r2SCAN calculations in GPAW locate the biaxial strain in its plane that gives CuTe (single layer) a work function of 4.594 eV, within 0.007 eV. These calculations use structures previously relaxed with PBEsol. We can run calculations only at 0, +0.5, +1 and +1.5 %.

A first calculation at +0.5 % returns 4.550 eV. With the value too low and only one run done, we test 0 % to find the direction. It returns 4.500 eV. The linear estimate from the last two runs puts the target near +0.94 %. We run the closest setting, +1 %, and get 4.597 eV. This lies within the tolerance around the target of 4.594 eV, so the search stops after three runs.